# Number of layers required for a target band gap in SnSeS (P3m1)

The question is which number of layers brings the band gap of SnSeS (P3m1) to 0.640 eV, within 0.030 eV. Calculations with SCAN in VASP answer it. The crystal structures were relaxed beforehand with PBE+D3(BJ). Runs are available only at 1, 2, 3 and 4 layers.

Run 1 at 1 layer yields 1.183 eV. Run one sat at the edge of the available settings and came out too high. With one side left to search, 3 layers is next. Result: 0.850 eV. The value moved toward the target without reaching it, so the next run goes further, to 4 layers. It gives 0.624 eV. This is within tolerance. The search ends.